Finding the biaxial strain in the (0001) plane at which GaN (wurtzite) reaches a target mean nearest-neighbour distance

The question addressed here is which biaxial strain in the (0001) plane brings the mean nearest-neighbour distance of GaN (wurtzite) to 1.9581 Å, to within 0.0020 Å, and it is answered by a series of PET-OMat-S calculations with UPET. The setup permits computations at -1.5, -0.75, 0, +0.75 and +1.5 %, and no further settings are included in the series.

The first run, at 0 %, gives 1.9672 Å. As the current result is too high and stretching a crystal usually moves its atoms apart, the search continues on the side this indicates, with −0.75 %. That run gives 1.9575 Å. The result therefore agrees with the target of 1.9581 Å within the tolerance, and no further runs are needed. If the runs are interpolated, the setting at which the value is exactly 1.9581 Å comes to about −0.704 %.